This study addressed the share of Ga replaced by In required for a volume per atom of 25.88 Å³ in GaS (P6_3/mmc), within 0.20 Å³. The volume per atom was calculated with rev-vdW-DF2 using VASP 6.6.1. Only the settings 0, 25, 62.5, 87.5 and 100 % were available for the calculations.

The first run, at 100 %, gave 26.43 Å³. An extreme setting was used first, and its result was too high. This left settings on one side only. Of these, 87.5 % was calculated next, with a result of 25.82 Å³.

The target of 25.88 Å³ was thus met within the tolerance, and no further runs were made. Interpolated between the runs, the value of 25.88 Å³ corresponded to a setting of about 88.7 %.